Finding the uniaxial strain along z that gives Si (diamond) a chosen minimum direct gap

What uniaxial strain along z gives Si (diamond) a minimum direct gap of 2.63 eV, within 0.01 eV? r2SCAN calculations in the unnamed plane-wave code provide the answer. Calculations are available only at 0, +0.5, +1.5, +2, +2.5 and +3 %.

A first run at 0 % yields 2.74 eV. At the first setting, which lies at one end of those available, the value is too high. It follows that the next candidate is +0.5 %. This run gives 2.72 eV. Right direction, not far enough: the next run, at +1.5 %, gives 2.68 eV. The target is still further on, so +2.5 % comes next. It gives 2.63 eV. The target is reached at +2.5 %, where the value is 2.63 eV.

The complete set of runs, in chronological order, is given in the table.

| strain (%) | minimum direct gap (eV) |
|---|---|
| 0 | 2.74 |
| 0.5 | 2.72 |
| 1.5 | 2.68 |
| 2.5 | 2.63 |